The aim is to find which of 11 crystals that contain potassium has a net spin moment per atom of 0.332 μB to within 0.010 μB. Candidates are taken one at a time and calculated with PBE in Quantum ESPRESSO. For each candidate, the mean nearest-neighbour distance from earlier calculations is listed here.

| candidate | mean nearest-neighbour distance (Å) |
|---|---|
| KRuO4 (I4_1/a) | 1.926 |
| KLaCrO4 (Cmmm) | 2.099 |
| K2NaCrF6 (Fm-3m) | 2.174 |
| K4MnPtF12 (R-3m) | 2.135 |
| KCoO2 (I-42d) | 2.073 |
| KCuBi2O6 (R32) | 2.100 |
| K3MoBr6 (Fm-3m) | 2.939 |
| K2ReCl6 (Fm-3m) | 2.637 |
| KFe2As2 (I4/mmm) | 2.557 |
| KTiH3 (cubic perovskite) | 2.159 |
| KMnS2 (C2/c) | 2.469 |

Earlier results suggest a useful rule for crystals that contain potassium: those with a larger mean nearest-neighbour distance mostly have a larger net spin moment per atom. The search followed this rule.

First we calculate KTiH3 and obtain 0.000 μB. The result is below the target. We therefore pick K2ReCl6, whose mean nearest-neighbour distance is larger at 2.637 Å, and obtain 0.333 μB. That matches the target of 0.332 μB, and the search stops after two runs.